The aim is to find the biaxial strain in the (001) plane that gives ZrNb2Pb3O9 (Cmmm) a mean nearest-neighbour distance of 2.202 Å, within 0.002 Å. This is worked out with a series of calculations using r2SCAN in the unnamed plane-wave code. The possible settings are 0, +0.8, +1.6 and +2.4 %. Runs at other values are not an option.

A first calculation at 0 % yields 2.197 Å.

Physics gives a clear hint here, since stretching a crystal usually moves its atoms apart. As the value so far is too low, the next step is +0.8 %, which yields 2.205 Å.

The search ends without a match. Settings 0 % and +0.8 % sit next to each other and bracket the target of 2.202 Å, but both results miss it by more than the tolerance. Of the two, +0.8 % comes closer, with 2.205 Å. Drawing a straight line between them puts the target at roughly +0.50 %.